We search 12 crystals that contain silicon for a crystal with a density of 4.65 g/cm³, accepting deviations up to 0.40 g/cm³. Each candidate is calculated separately with r2SCAN in VASP.

The table below gives the known mean atomic mass of all candidates.

```
candidate,mean atomic mass (u)
SiGe2SnO8 (P2/m),35
Si5GePb2 (Cm),78
ZrTaSi2 (Pmmm),82
SiGeSn (Imm2),73
HfWSi (I4mm),130
CoPdSi (P6_3/mmc),64
Si14GeSn (P-42m),37
SiGeAs2O (P2_1),53
Li2TiSiO5 (P4/nmm),19
ZrNbSiGe (Pmmm),71
W2SiGe (Pmm2),117
ZrSiS (P4/nmm),50
```

In earlier results for crystals that contain silicon, those with a higher mean atomic mass have mostly shown a higher density too, and the selection of candidates relies on this.

The search starts with HfWSi, whose density is calculated to be 12.98 g/cm³.

This is too high, so the next candidate should have a lower mean atomic mass. We choose ZrSiS, whose mean atomic mass is 50 u, and obtain 4.90 g/cm³.

The crystal therefore matches the target within the tolerance and is the one the search was looking for.